Using PET-MAD-S 1.6 in UPET, we look for the strain along [100] under uniaxial stress that brings the uniaxial stress of FeAs2 (Pnnm) to 4.471 GPa, with a tolerance of 0.800 GPa. The available settings are limited to -3, -1.5, +1.5 and +3 %.

We start at −1.5 % and get −4.359 GPa. Our current value is too low, and more stretching needs more tensile stress. The search therefore moves to +3 %, which gives 7.845 GPa.

A linear estimate from the last two runs points to about +1.8 %. The nearest setting we can use is +1.5 %, and it gives 3.938 GPa. This is close enough to the target, and no further runs are needed.

The following table gathers every run described so far, listed in the order they were made.

```
strain (%)  uniaxial stress (GPa)
−1.5                       −4.359
3                           7.845
1.5                         3.938
```